Finding the biaxial strain in the (110) plane at which MgO2 (Pa-3) reaches a target minimum direct gap

The aim is to find the biaxial strain in the (110) plane at which MgO2 (Pa-3) has a minimum direct gap of 6.656 eV, within 0.005 eV. Each run is an HSE06@PBE calculation in GPAW 26.7.0. All calculations start from structures previously relaxed with LDA. The available settings are -0.5, 0, +0.5 and +1 %, and runs at any other setting are not possible.

The first run, at 0 %, gives 6.696 eV.
Since one run cannot show the direction, and the value is above the target, the next run is at +0.5 %. It yields 6.656 eV.
This is within the tolerance, and the search ends after two runs.